Locating a desired value of substitution energy among copper-doped crystals

The question is which of 9 copper-doped crystals has a substitution energy of 1.38 eV, within 0.09 eV. The substitution energy is calculated with PBE in the unnamed code, one candidate at a time. The candidates and their distance to the site's neighbours, as known from earlier calculations, are set out below.

\begin{tabular}{lrrr}
\hline
candidate & crystal structure & defect & mean distance to neighbours (Å) \\
\hline
KMn2As2 & I4/mmm & Cu-doped, cell of 25 atoms & 2.45 \\
Co2Ni2Si7Ge & Fmm2 & Cu-doped, cell of 24 atoms & 2.45 \\
Rb2MnS2 & Ibam & Cu-doped, cell of 30 atoms & 2.41 \\
CoSi2 & fluorite & Cu-doped, cell of 24 atoms & 2.40 \\
AgAu7 & Fm-3m & Cu-doped, cell of 32 atoms & 2.88 \\
AlNi & R-3m & Cu-doped, +1.6\% biaxial strain in the (0001) plane, cell of 32 atoms & 2.66 \\
Mg3Zn2O5 & R-3m & Cu-doped, cell of 40 atoms & 2.17 \\
Mg2Zn5O7 & R3m & Cu-doped, cell of 42 atoms & 2.01 \\
RuSi & P2\_13 & Cu-doped, cell of 64 atoms & 2.69 \\
\hline
\end{tabular}

For copper-doped crystals, earlier calculations indicate that the substitution energy is mostly lower where the distance to the site's neighbours is larger. The search made use of this.

The initial candidate, Cu-doped KMn2As2, has a calculated substitution energy of 0.39 eV. The value being too low, the search turns to Cu-doped CoSi2, which has a smaller distance to the site's neighbours (2.40 Å). Its calculated value is 1.39 eV. This crystal is therefore the one that was sought, and the search ended there.